### Progress on adjusting biaxial strain in the (001) plane to bring the mean nearest-neighbour distance of TiTaO4 (P-42_1m) to a target value

For TiTaO4 (P-42_1m), the task is to tune the biaxial strain in the (001) plane until the mean nearest-neighbour distance is 1.9614 Å, within 0.0010 Å. Each setting is calculated with r2SCAN in GPAW. The setup allows runs at -2.25, -1.5, -0.75 and 0 % only, and nothing in between.

A first run at 0 % yields 1.9717 Å.

Our current value was too high. Physics helps here: stretching a crystal usually moves its atoms apart. That fixes the side of the next setting, −1.5 %, and the run there gave 1.9582 Å.

We now know the target falls between −1.5 % and 0 %. The run at −0.75 %, inside that range, gives 1.9649 Å.

No available setting meets the tolerance. The neighbours −1.5 % and −0.75 % bracket the target of 1.9614 Å, yet both miss it. Of the two, −1.5 % comes closest with 1.9582 Å, and interpolating linearly between them puts the target near −1.14 %.